# Search among phosphorus-doped crystals for a prescribed change in volume per atom

Among 10 phosphorus-doped crystals, a crystal with a change in volume per atom of -2.241 %, within 0.080 %, was sought. The change in volume per atom was calculated for one candidate at a time with LDA in CP2K 2026.2.

Values of the distance to the site's neighbours from earlier calculations are collected below for all candidates.

```json
[
  {"candidate": "Mo2Se3S", "crystal structure": "P3m1", "defect": "P-doped, cell of 24 atoms", "mean distance to neighbours (Å)": 2.4015},
  {"candidate": "Sb4Te3Se3", "crystal structure": "P-1", "defect": "P-doped, cell of 30 atoms", "mean distance to neighbours (Å)": 2.8807},
  {"candidate": "BiSb3Te5Se", "crystal structure": "R3m", "defect": "P-doped, cell of 30 atoms", "mean distance to neighbours (Å)": 2.6397},
  {"candidate": "SnS2", "crystal structure": "CdI2 type", "defect": "P-doped, cell of 27 atoms", "mean distance to neighbours (Å)": 2.5662},
  {"candidate": "Sb2TeSe2", "crystal structure": "R3m", "defect": "P-doped, +3% biaxial strain in the (0001) plane, cell of 35 atoms", "mean distance to neighbours (Å)": 2.6453},
  {"candidate": "TiMoSe2S2", "crystal structure": "P3m1", "defect": "P-doped, cell of 24 atoms", "mean distance to neighbours (Å)": 2.3804},
  {"candidate": "Si5Sn", "crystal structure": "P3m1", "defect": "P-doped, cell of 24 atoms", "mean distance to neighbours (Å)": 2.4267},
  {"candidate": "Te", "crystal structure": "P3_121", "defect": "P-doped, cell of 27 atoms", "mean distance to neighbours (Å)": 2.5962},
  {"candidate": "GeSn", "crystal structure": "Imm2", "defect": "P-doped, cell of 30 atoms", "mean distance to neighbours (Å)": 2.5219},
  {"candidate": "CdHgSeS", "crystal structure": "P3m1", "defect": "P-doped, cell of 36 atoms", "mean distance to neighbours (Å)": 2.4576}
]
```

Within phosphorus-doped crystals, earlier results link a larger distance to the site's neighbours to a smaller change in volume per atom in most cases. The candidates were chosen on this basis.

The search starts with P-doped Te, which gives -2.100 %. Too high. Moving to a larger distance to the site's neighbours, the next candidate is P-doped BiSb3Te5Se (2.6397 Å), which yields -2.275 %. With this result within the tolerance, the search is complete. It required two runs.